Task: among 16 crystals that contain oxygen, find one with an elastic constant C33 of 300 GPa, within 8 GPa. Each candidate is calculated in turn with MACE-MPA-0 in MACE.

Earlier calculations give the volume per atom of each candidate. The table lists them.

```
candidate	volume per atom (Å³)
Fe2SbAsO6 (R3m)	14.06
Sb2SeO2 (I4/mmm)	17.49
NaLiNi4O6 (P-3m1)	9.62
MgCdSn2O6 (R3)	12.51
Ba2LaSbO6 (R-3)	16.61
HfTiPb2O6 (P4mm)	13.97
ScZn2Al3O8 (R-3m)	10.39
BaCaHf2O6 (P4mm)	14.53
ZrHfSn2O6 (R3m)	15.19
LiCuRu2O6 (R32)	10.22
AgBO2 (I-42d)	9.53
Zn5CdO6 (P3m1)	13.10
Mg6SnO7 (R-3m)	10.55
ScZn4AlO7 (P6_3/mmc)	11.75
Sc2AsO (R-3m)	15.83
LuNbO4 (I4_1/amd)	14.39
```

Earlier results for crystals that contain oxygen help here. In these, the elastic constant C33 is mostly lower when the volume per atom is larger.

The first candidate is BaCaHf2O6. Its elastic constant C33 comes out as 223 GPa.

Too low. Next is ScZn4AlO7, whose volume per atom is smaller (11.75 Å³). The result is 261 GPa.

Below the target. The next candidate, ScZn2Al3O8, has a smaller volume per atom of 10.39 Å³. It gives 370 GPa.

The last two results give a straight line. The target lies at a volume per atom of about 11.26 Å³. Of the candidates left, Mg6SnO7 is closest (10.55 Å³). It gives 299 GPa.

So this is the crystal we wanted. It meets 300 GPa.